Target for Sr2ZrSnO6 (Pmm2): band gap of 3.274 eV, tolerance 0.050 eV. The setting varied is pressure. Calculations use PBE in CP2K. These calculations start from structures relaxed with PBEsol. The grid of settings is fixed at 0, 4, 8 and 12 GPa, so every run has to use one of these.

Run 1: 0 GPa, result 2.649 eV. Run one sat at the edge of the available settings and came out too low. With one side left to search, 4 GPa is next. Result: 2.926 eV.

Straight-line estimate: 9.0 GPa. Next run at 8 GPa, the nearest available, returns 3.178 eV. Continuing past the last setting, 12 GPa gives 3.408 eV. 8 GPa and 12 GPa are adjacent settings whose results enclose 3.274 eV. Neither is within tolerance, so the search stops without a match. 8 GPa is nearer, at 3.178 eV. By linear interpolation the target would be reached at about 9.7 GPa.